The goal is an effective hole mass of 0.62 mₑ, within 0.09 mₑ. The candidates are 12 crystals of three elements. We calculate them one after the other with PBEsol, using VASP.

Earlier calculations give the band gap of each candidate. The table lists them.

```
candidate          band gap (eV)
ScNbS4 (I-4)               1.681
Cd7HgS8 (Cm)               0.849
NbBiO4 (Pmn2_1)            2.123
Ca2GeO4 (P2_1/c)           3.954
Cd4Te3Se (P-4m2)           0.516
PbSeO4 (C2/c)              3.301
ZrSnS4 (Imma)              0.316
Ba4Sb2O (I4/mmm)           0.501
Al5As4P (Cm)               1.316
HfTi3O8 (C2/m)             1.937
ScCu3S3 (R-3)              0.932
LiInO2 (P4_12_12)          1.722
```

This rule holds for crystals of three elements in earlier results: if the band gap is larger, the effective hole mass is mostly larger too. It guides the search.

Candidate 1 is Ca2GeO4. We get an effective hole mass of 6.96 mₑ.

Too high. We move to a smaller band gap and choose Ba4Sb2O, whose band gap is 0.501 eV. The result is 0.21 mₑ.

A straight line through the last two results reaches the target at a band gap of about 0.711 eV. The nearest remaining candidate is Cd7HgS8, with 0.849 eV. We get 0.27 mₑ.

A straight line through the last two results puts the target at a band gap of about 2.879 eV. Of the crystals left, PbSeO4 comes nearest, with 3.301 eV. It gives 0.62 mₑ.

This is the crystal we were looking for.